Looking for the biaxial strain in the (110) plane that gives ScNbSi2O8 (I-4m2) a volume per atom of 10.40 Å³ (within 0.02 Å³). Using r2SCAN in VASP 6.6.1. We can compute at -3.6, -2.4, -1.2 and 0 % and at no other settings.

Started at -3.6 %. Result: 10.08 Å³. So far the value is too low. We know that stretching a crystal usually gives it more volume. That points to -2.4 %, which gives 10.19 Å³. From a straight line through the last two results: about -0.1 %. Nearest setting, 0 %, gives 10.41 Å³. Close enough to 10.40 Å³. Search done after three runs.